## Progress on adjusting strain along [0001] under uniaxial stress to bring the minimum direct gap of TeO3 (R-3c) to a target value

The question for TeO3 (R-3c) is at which strain along [0001] under uniaxial stress its minimum direct gap reaches 1.04 eV, within 0.01 eV. We answer it with LDA calculations in PySCF. Before these calculations, the structures had already been relaxed with r2SCAN. The setup allows runs at 0, +1, +2 and +3 % only, and nothing in between.

The first run, at 0 %, gives 1.26 eV. The first run already used the setting at the end of the range, and its value came out too high. Only settings on one side remain, so the next run used +1 %, which gave 1.19 eV. From a linear estimate through the last two points, the target lies near +3.1 %. We ran the closest available setting, +3 %, and obtained 1.04 eV. This lies close enough to the target value of 1.04 eV, so no further runs are needed.

All runs mentioned above appear in the table below, in the same order in which they were made.

<table>
<tr><th>strain (%)</th><th>minimum direct gap (eV)</th></tr>
<tr><td>0</td><td>1.26</td></tr>
<tr><td>1</td><td>1.19</td></tr>
<tr><td>3</td><td>1.04</td></tr>
</table>